Matching a wanted density within crystals that contain indium

Out of 9 crystals that contain indium, which has a density of 9.594 g/cm³, within 0.200 g/cm³? I computed candidates one after another with PBE in VASP. The mean atomic mass is already known for each candidate:

```
candidate,structure,mean atomic mass (u)
InAuSn,P3m1,143.5
InAu2Sn,F-43m,156.9
Sc8GaInN10,P-1,34.2
Y6ScInN8,C2/m,50.3
InAuSe,P4/mmm,130.3
LaSc2In2N5,R3m,52.8
Al4In4Sb4AsP3,R3m,76.4
AlInCu2O4,Imm2,41.6
Mg6Zn5In,Imm2,49.0
```

Earlier results for crystals that contain indium show that a higher mean atomic mass mostly goes with a higher density, which guides the choice here.

Y6ScInN8 goes first and gives a density of 5.915 g/cm³. Too low. A higher mean atomic mass should help, so the next candidate is InAuSe, with a mean atomic mass of 130.3 u. It gives 7.468 g/cm³. Fell short. Next, InAu2Sn, whose mean atomic mass is higher at 156.9 u, gives 11.705 g/cm³. A linear estimate from the last two points gives a mean atomic mass of about 143.6 u. InAuSn (143.5 u) is nearest and gives 9.460 g/cm³. That is the one, so no further candidates need to be checked.